The task was to find the biaxial strain in the (001) plane that brought the density of Ge3SnO8 (Pmmm) to 6.11 g/cm³, within 0.03 g/cm³. Calculations were done with rigid-ion Morse in LAMMPS. Only the settings -3, -1.5, 0, +1.5 and +3 % were accessible to the calculations.

Starting at -1.5 %, we obtained 6.56 g/cm³.

So far the value had been too high. As stretching a crystal usually lowers its density, the search continued at +1.5 %, where the result was 6.26 g/cm³.

A linear estimate from the last two runs put the target near +3.0 %, so we ran at +3 %, the closest setting available. It gave 6.12 g/cm³.

The value was within the tolerance, which ended the search.

All runs are collected in the following table in the order they were carried out.

| strain (%) | density (g/cm³) |
|---|---|
| -1.5 | 6.56 |
| 1.5 | 6.26 |
| 3 | 6.12 |